### Solution: the biaxial strain in the (001) plane needed for a given volume per atom of Co2AsP (Pmc2_1)

The task is to find the biaxial strain in the (001) plane at which Co2AsP (Pmc2_1) has a volume per atom of 12.02 Å³, to within 0.02 Å³. The volume per atom is calculated with PET-MAD-S 1.6 in UPET. The available settings are -3.6, -2.4, -1.2 and 0 %, and no other values can be run.

The search begins with a run at 0 %, which gives 12.18 Å³.

It is known that stretching a crystal usually gives it more volume. Since the value so far is too high, this points the search toward -2.4 %, and that setting gives 11.86 Å³.

From a straight line through the two latest points, the target should be near -1.2 %. At -1.2 %, the nearest possible setting, we get 12.02 Å³.

With 12.02 Å³ at -1.2 %, the target is met. In all, three runs were needed.